### Matching a chosen band gap within a set of crystals that contain zirconium

We want to find, among 10 crystals that contain zirconium, one with a band gap of 3.339 eV give or take 0.200 eV. Each candidate is calculated in turn using Quantum ESPRESSO 7.5 with revPBE. The structures used here were relaxed beforehand with PBE.

The following table gives the mean atomic mass of each candidate, known before the search starts.

| candidate | mean atomic mass (u) |
|---|---|
| ZrTaN2 (P-6m2) | 75.0 |
| ZrHfGe2O8 (I-4) | 45.2 |
| Zr3TaC4 (P-6m2) | 62.8 |
| NaZr2BiO6 (C2/m) | 51.0 |
| Lu2ZrS2N2 (P-6m2) | 76.2 |
| NaZrTiBiO6 (Cm) | 46.7 |
| SrZrO3 (Imma) | 45.4 |
| Zr5CN4 (R-3m) | 52.4 |
| ZrSiO4 (P-6m2) | 30.6 |
| ZrW3O8 (P-4m2) | 64.2 |

Previous results for crystals that contain zirconium show band gap mostly decreasing as mean atomic mass increases, so the candidates are chosen with that in mind. We start with ZrTaN2, which gives 0.000 eV. Below target. Going to a lower mean atomic mass, we calculate NaZr2BiO6 (51.0 u) and get 3.399 eV. That meets the target: NaZr2BiO6 gives 3.399 eV. The search took two runs.